Which of 15 crystals that contain nitrogen has a Young's modulus of 315 GPa, within 10 GPa? We calculate the Young's modulus with PET-OMat-S in UPET, one candidate at a time.

The following table collects the volume per atom of each candidate from earlier calculations.

```
candidate    structure  volume per atom (Å³)
Sr3Mg3N4          P2/m                 18.66
Al2Ga2PN3           Pm                 13.31
Ni3AgN           Pm-3m                 11.15
YSc2N3           P-3m1                 12.58
Ta5MoC3N3         Imm2                 11.71
RuWN2             P3m1                 11.54
Al5GaAsPN4          P3                 14.04
HfW5N6            C2/m                 11.11
K2Li2HfTiN4      I-42m                 16.53
ScGaInN3          C2/c                 11.54
Zr2Nb3C2N3         R3m                 11.69
Al3GaB2N6         P31m                  9.10
Ti4CN3            C2/m                  9.76
HfMoN2            P3m1                 11.08
Hf4Ti3C3N4        I4mm                 11.27
```

Among crystals that contain nitrogen, earlier results show that the Young's modulus is mostly lower when the volume per atom is larger. This guides our choice of candidate.

1. First up is Sr3Mg3N4, for which we obtain 88 GPa.
2. Since the value falls short, we look for a smaller volume per atom. Al5GaAsPN4 has 14.04 Å³, and its result is 182 GPa.
3. Too low. The next candidate should have a smaller volume per atom, so we take Hf4Ti3C3N4, at 11.27 Å³, and get 408 GPa.
4. If the volume per atom and the result were linked by a straight line, the target would sit at about 12.41 Å³. We choose YSc2N3, whose volume per atom of 12.58 Å³ is closest, and get 321 GPa.

This is within the tolerance of the target, so this crystal is the one we were looking for.